**Search over biaxial strain in the (010) plane for a set effective hole mass of ScNbO4 (Cmmm)**

The question is which biaxial strain in the (010) plane brings the effective hole mass of ScNbO4 (Cmmm) to 2.28 mₑ, within 0.01 mₑ. Calculations with PBEsol in VASP answer it. Structure relaxation used a different method: PBE. The available settings are -2.4, -1.2, 0, +1.2 and +2.4 %. No others can be run.

First setting: 0 %. Result: 2.21 mₑ. The result lies below the target. With one point, the trend is unknown. The next run, at +2.4 %, gives 2.14 mₑ.

A straight line through the last two results points to roughly −2.4 %. The next run uses −2.4 %, the nearest setting. It yields 2.28 mₑ. This meets the target of 2.28 mₑ within the tolerance. The search stops after three runs.